The aim is a crystal with a density of states near the Fermi level of 0.557 states/eV per atom, within 0.030 states/eV per atom, chosen from 11 crystals that contain ruthenium. Candidates are calculated one by one with BLYP in SIESTA. The geometries used here come from an earlier relaxation with r2SCAN, which is a different method.

The table below lists the mean atomic mass of each candidate, which is already known.

```
candidate,mean atomic mass (u)
TiAlRu2 (P4/mmm),69
FeRuBi2O6 (Cm),67
FeRuSb2O6 (Cm),50
Ru5Mo3 (Pmm2),99
RhRu2 (C2/m),102
TaNbRuC (P-6m2),97
Ti2FeRuO6 (Cm),35
TiNbRuN3 (P3m1),47
IrRu5WMo (Amm2),122
AlRu2W (Heusler),103
NbRuMoC (P-6m2),75
```

Earlier results tell me that, for crystals that contain ruthenium, the density of states near the Fermi level mostly follows the mean atomic mass. This guides which candidate I try next.

Starting with Ru5Mo3, I get 1.042 states/eV per atom. Since the value lies above the target, I choose a crystal with a lower mean atomic mass. This is FeRuSb2O6 (50 u), which gives 0.572 states/eV per atom. That is within the tolerance, so this is the crystal I was looking for.